### Selecting by Debye temperature among crystals of space group R-3m

In this section I look among 10 crystals of space group R-3m for one whose Debye temperature is 287 K, to within 10 K. Each candidate was calculated in turn with PET-OMat-S, using UPET. The table below gives the mean nearest-neighbour distance for each candidate, as obtained in earlier calculations.

```
candidate   mean nearest-neighbour distance (Å)
Al2Co2Ag                                 2.5347
NiIr3Si8                                 2.4304
Cu2SbBr                                  2.7051
NiPdGe4                                  2.5126
TaNbCo4                                  2.5102
Sr2PCl                                   3.0652
PdRuSi4                                  2.4504
Na2MgMn3O8                               1.9903
PdPtSi4                                  2.5140
Y2Sc3N5                                  2.3216
```

For crystals of space group R-3m, previous results indicate that the Debye temperature is mostly lower when the mean nearest-neighbour distance is larger. This tells me which candidate to take next.

A first calculation, for PdRuSi4, gives 238 K. This is too low, so I turned to a crystal with a smaller mean nearest-neighbour distance: Y2Sc3N5, whose mean nearest-neighbour distance is 2.3216 Å. It gives 719 K. From the last two results, a linear estimate gives a mean nearest-neighbour distance of about 2.4373 Å for the target. The candidate left with the closest mean nearest-neighbour distance is NiIr3Si8 (2.4304 Å), and it gives 287 K. That matches the target of 287 K, and the search among the crystals is complete.